The problem is to find which of 12 crystals that contain platinum has an elastic constant C33 of 486.29 GPa, within 10.00 GPa. The elastic constant C33 is calculated with HSE06 in the unnamed plane-wave code, for one candidate at a time. Earlier work has established the mean nearest-neighbour distance of all candidates. The values are as follows.

\begin{tabular}{lrr}
\hline
candidate & structure & mean nearest-neighbour distance (Å) \\
\hline
NbAl5Pt2 & I4/mmm & 2.584 \\
NiPt2Sn & P4/mmm & 2.765 \\
Nb2Al3Pt & P6\_3/mmc & 2.614 \\
Pt2WMo & P4/mmm & 2.693 \\
TaPt2 & I4/mmm & 2.735 \\
PtPb & NiAs type & 2.797 \\
Zr3Al3Cu2Pt & P-62m & 2.614 \\
CoPtBr6 & R-3 & 2.504 \\
Pt3Re & I4/mmm & 2.728 \\
CoPtH6 & R-3 & 1.655 \\
NbPt2 & I4/mmm & 2.737 \\
Ta2Al3Pt & P6\_3/mmc & 2.626 \\
\hline
\end{tabular}

Earlier results for crystals that contain platinum show that those with a larger mean nearest-neighbour distance mostly have a higher elastic constant C33 as well. This guides the choice of the next candidate.

The first calculation, for TaPt2, yields an elastic constant C33 of 471.85 GPa. Too low a value calls for a larger mean nearest-neighbour distance. The next candidate is NbPt2, at 2.737 Å, and it yields 480.94 GPa. This crystal is therefore the one sought, and the search ends here.